## Crystals that contain selenium: finding a crystal by its maximum zone-centre phonon frequency without LO shift

We have 10 crystals that contain selenium. We want one whose maximum zone-centre phonon frequency without LO shift is 328.28 cm⁻¹, give or take 10.00 cm⁻¹. Candidates are calculated one by one with rVV10 in VASP. The known values of mean atomic mass for the candidates are as follows.

```
candidate          mean atomic mass (u)
InSe (P6_3/mmc)                    96.9
MoSe2 (R3m)                        84.6
Mg2Al2Se5 (P-3m1)                  55.3
TiMo3Se8 (P-6m2)                   80.6
Hf3Te5Se (R3)                     139.2
MoSe3 (P2_1/m)                     83.2
NbWSe4 (P-6m2)                     98.8
Al4TeSeS2 (P3m1)                   47.3
NbSbSe4 (P-6m2)                    88.4
HfSe2 (CdI2 type)                 112.1
```

We use a rule from earlier results for crystals that contain selenium. A higher mean atomic mass usually comes with a lower maximum zone-centre phonon frequency without LO shift. This guides the choice.

We begin with Al4TeSeS2. It gives 445.63 cm⁻¹.

This is above the target. Next comes TiMo3Se8, whose mean atomic mass is higher: 80.6 u. It gives 324.29 cm⁻¹.

This is the crystal we were looking for.